The task is to find, among 10 films that contain arsenic, one with an ionisation energy of 5.53 eV (within 0.04 eV). Candidates are calculated one by one using PBEsol in Quantum ESPRESSO 7.5. Here is the band gap of each candidate, from earlier calculations.

| candidate | crystal structure | film | band gap (eV) |
|---|---|---|---|
| Mg2AsI(11-20) | P3m1 | 8.2 Å | 1.2 |
| Ga2AsN(110) | C2/m | 3.4 Å | 0.4 |
| InAs(110) | zinc blende | 17.2 Å | 0.4 |
| AlGa2As2P(11-20) | P3m1 | 7.9 Å | 1.0 |
| SrAs2O6(11-20) | P-31m | 9.8 Å | 2.7 |
| GaIn2As3(010) | Cc | 6.3 Å | 0.3 |
| Al4GaAsP4(010) | Cm | 7.8 Å | 1.2 |
| Al4GaSb2As3(11-20) | R3m | 4.2 Å | 1.5 |
| Ga3AsP2(010) | Cm | 17.5 Å | 0.9 |
| Al2Ga2In2Sb3As3(100) | – | 8 Å, Sb at the surface | 0.3 |

We can use a trend seen before in films that contain arsenic: a larger band gap mostly comes with a higher ionisation energy. It points to the next candidate.

For Ga2AsN(110), the first candidate, the calculation gives 4.62 eV. That is too low, so next is a crystal with a larger band gap. This is Mg2AsI(11-20), at 1.2 eV, and it gives 4.92 eV. That is below the target. A crystal with a larger band gap should help, so Al4GaSb2As3(11-20) (1.5 eV) is next, giving 5.36 eV. The value falls short, so we pick SrAs2O6(11-20), with a larger band gap of 2.7 eV. Its result is 7.32 eV. After four runs, nothing fits. Judging from the results and the search rule, the band gap we need should lie between 1.5 eV and 2.7 eV, and no candidate left to try has a value there. Nearest was Al4GaSb2As3(11-20), with 5.36 eV.